At what biaxial strain in its plane does the maximum zone-centre phonon frequency without LO shift of ZrSeS (single layer) come to 320.06 cm⁻¹, within 0.70 cm⁻¹? To answer this, we ran calculations with PBEsol in GPAW 26.7.0 at a sequence of settings. Only the settings 0, +0.5, +1 and +2 % were available for runs, and no values between them have been computed.

A first run at +2 % yielded 305.83 cm⁻¹. Since the first result was too low and had come from a setting at the edge of the range, every remaining candidate lay on a single side of it. The search moved to +0.5 %, and this run gave 316.43 cm⁻¹. A straight line through the last two runs reaches the target at about -0.01 %. The nearest available setting is 0 %, and the run there gave 319.97 cm⁻¹. The result matches the target of 320.06 cm⁻¹ within the tolerance, and with three runs made the search was finished.